The question is which of 14 germanium-doped crystals has a substitution energy of 3.209 eV, within 0.300 eV. The substitution energy is calculated with r2SCAN+rVV10 in the unnamed code, one candidate at a time.

The following table collects the change in volume per atom of each candidate from earlier calculations.

```
candidate,crystal structure,defect,change in volume (%)
InS,Pnnm,"Ge-doped, cell of 32 atoms",4.800
Al3NiCuPt,R3m,"Ge-doped, cell of 24 atoms",1.165
WTe2,P6_3/mmc,"Ge-doped, cell of 24 atoms",-0.128
Al2PbO4,Ama2,"Ge-doped, cell of 42 atoms",0.379
ZnCN2,I-42d,"Ge-doped, cell of 32 atoms",5.994
HgSe,P3_221,"Ge-doped, cell of 24 atoms",-1.837
Bi4Sb2Te9,C2/m,"Ge-doped, cell of 30 atoms",-1.710
SnO,P4/nmm,"Ge-doped, cell of 32 atoms",-1.108
ZrHfC2,R-3m,"Ge-doped, cell of 64 atoms",1.667
Bi3SbTe5Se,Cm,"Ge-doped, cell of 40 atoms",-1.269
GaAlN2,P3m1,"Ge-doped, cell of 48 atoms",3.510
AlGa2In3N6,Cm,"Ge-doped, cell of 36 atoms",0.432
PbO2,Pa-3,"Ge-doped, cell of 48 atoms",-2.503
Bi3SbTe6,R3m,"Ge-doped, cell of 40 atoms",-1.732
```

For germanium-doped crystals, earlier results link a larger change in volume per atom with a higher substitution energy in most cases, which indicates where to look next.

First, Ge-doped Bi3SbTe5Se is calculated, giving a substitution energy of 0.542 eV. With the result below the target, the search moves to a larger change in volume per atom and takes Ge-doped ZrHfC2 (1.667 %), which gives 3.116 eV. This crystal meets the target of 3.209 eV, so the search ends after two runs.